Aim of this experiment: find the strain along [1-100] under uniaxial stress that brings the density of Co2NiIr (P3m1) to 12.653 g/cm³ (tolerance 0.004 g/cm³). Method: PBE, as implemented in VASP 6.6.1. For this question, only the settings -0.5, 0, +0.5 and +1 % are open to us in the runs.

We start at 0 % and obtain 12.626 g/cm³.
Known from physics: stretching a crystal usually lowers its density. With the current value too low, the search moves to -0.5 % and obtains 12.653 g/cm³.
The target is reached within the tolerance after two runs, and the search is complete.